**Pressure as a means of setting the minimum direct gap of H4CSN2 (Pnma)**

For H4CSN2 (Pnma), we seek the pressure that brings the minimum direct gap to 3.09 eV, allowing a deviation of 0.02 eV. The values come from GPAW calculations with PBEsol+D3(BJ). Before these calculations, all structures were relaxed with r2SCAN+D3(BJ). Calculations are available at 0, 1.5, 3 and 4.5 GPa and at no other settings.

Starting at 0 GPa gives a value of 3.28 eV. Too high a value from the first run, made at the end of the available range, leaves only one direction open. The next run therefore uses 3 GPa and gives 3.05 eV. The target lies between the results at 0 GPa and 3 GPa, so the next run is at 1.5 GPa, between the two. It gives 3.15 eV. No available setting meets the target of 3.09 eV within the tolerance. It lies between the results for 1.5 GPa and 3 GPa, which are neighbours, and the nearer one is 3 GPa, giving 3.05 eV. Joining the two results by a straight line gives about 2.4 GPa.